Which of 9 films with (11-20) faces that contain germanium has an ionisation energy of 5.49 eV, within 0.02 eV? The ionisation energy is calculated with HSE06@PBE in GPAW 26.7.0, one candidate at a time. Before these calculations, all structures had been relaxed with PBEsol.

Earlier calculations provide the band gap for all candidates, as shown here.

```
candidate          crystal structure             film  band gap (eV)
GeSnTeSe(11-20)                  R3m            4.2 Å           1.23
GeSiC2(11-20)                    R3m  9.5 Å, H-capped           3.06
MgGeN2(11-20)                   R-3m            8.9 Å           1.77
Si3Ge(11-20)                     R3m  3.9 Å, H-capped           2.85
MgGeO3(11-20)                    R-3            9.9 Å           4.36
GeSnSeS(11-20)                   R3m            8.0 Å           1.24
Ge2SnTe2Se(11-20)               P3m1            4.2 Å           0.93
Si5Ge(11-20)                    P3m1  3.9 Å, H-capped           2.84
GeS(11-20)                       R3m            3.8 Å           1.72
```

Among films with (11-20) faces that contain germanium, a larger band gap has mostly gone with a higher ionisation energy in earlier results. The choice of the next candidate relies on this, within films with (11-20) faces that contain germanium only. The search begins with GeSnTeSe(11-20), whose ionisation energy comes out at 4.89 eV. This is too low, so a crystal with a larger band gap is next: MgGeN2(11-20), with 1.77 eV. It gives 5.25 eV. The result falls short of the target. Next is Si5Ge(11-20), whose band gap is larger at 2.84 eV, and it gives 5.49 eV. This matches the target of 5.49 eV within the tolerance, so the crystal is the one looked for.